This search targets a mean nearest-neighbour distance of 2.5334 Å, within 0.0009 Å, for Hf2Sn2SeS7 (Cm). The variable is the biaxial strain in the (001) plane, and PBEsol calculations in VASP 6.6.1 supply each value. Runs are available at -2, -1, 0, +1 and +2 % and at no other settings.

At 0 %, the first calculation yields 2.5373 Å. The search now has a value that is too high. Because stretching a crystal usually moves its atoms apart, it turns to -2 %, and this run produces 2.5284 Å. Drawing a straight line through the two latest results puts the target near -0.9 %. At -1 %, the closest setting on offer, the result is 2.5328 Å. With this result inside the tolerance, the search concludes.

The table below lists every run described above, in the order in which it was made.

| strain (%) | mean nearest-neighbour distance (Å) |
|---|---|
| 0 | 2.5373 |
| -2 | 2.5284 |
| -1 | 2.5328 |